**Searching sheets that contain chromium for a given electron affinity**

The task is to find, among 9 sheets that contain chromium, one whose electron affinity is 4.3 eV within 0.1 eV. The electron affinity comes from PBE calculations in GPAW 26.7.0, run for one candidate at a time.

Earlier calculations already provide the mean nearest-neighbour distance of all candidates:

```
candidate  mean nearest-neighbour distance (Å)
CrSiTe3                                   2.54
CrCl3                                     2.36
CrI2                                      2.75
CrSnTe3                                   2.78
CrPS4                                     2.12
CrPSe4                                    2.29
CrGeTe3                                   2.61
Mn2CrO6                                   1.92
CrSiTeS2                                  2.30
```

Earlier results for sheets that contain chromium show that those with a larger mean nearest-neighbour distance mostly have a smaller electron affinity. That guides the choice of the next candidate.

1. I started with CrCl3 and got an electron affinity of 4.9 eV.
2. The result is above the target, so I moved to a crystal with a larger mean nearest-neighbour distance, namely CrSiTe3 at 2.54 Å. It gives 4.5 eV.
3. Drawing a straight line through the last two results gives a mean nearest-neighbour distance of roughly 2.63 Å. The closest remaining match is CrGeTe3 at 2.61 Å, with a result of 4.6 eV.
4. CrGeTe3 broke the rule of thumb and moved the result away from the target, so more than the mean nearest-neighbour distance is involved. The search continues. To bring the value down, the next candidate has a larger mean nearest-neighbour distance: CrI2 (2.75 Å). The result is 4.3 eV.

That result is within the tolerance of the target, so this is the crystal the search was after.